A target effective hole mass of 1.33 mₑ for Cu2BiSbS4 (P2_1/m), within 0.08 mₑ, is approached by varying the strain along [010] under uniaxial stress, with each run computed using PBE in CP2K 2026.2. The search was confined to the discrete settings -2.4, -1.2, 0 and +2.4 %.

An initial run at −2.4 % yields 1.01 mₑ. The value from the first run at an extreme setting was found to be too low, which left settings on one side only. 0 % was taken next and gave 1.31 mₑ. The tolerance is therefore satisfied, and the search was completed after two runs.